**MgCuO2 (P-6m2): matching a target density by varying the biaxial strain in the (0001) plane**

The question was at which biaxial strain in the (0001) plane the density of MgCuO2 (P-6m2) reached 4.48 g/cm³, within 0.01 g/cm³. We answered it with r2SCAN calculations in VASP. The answer had to come from runs at -1, 0, +1 and +2 %. Those were the only settings allowed.

The first run was at −1 %. It gave 4.66 g/cm³. Stretching a crystal usually lowers its density. The value so far was too high, so this fixed the side to search. We ran +1 % and obtained 4.54 g/cm³. The linear estimate from the last two runs was about +2.0 %. The nearest setting we could use was +2 %. There the value was 4.48 g/cm³. This was within the tolerance. The search stopped.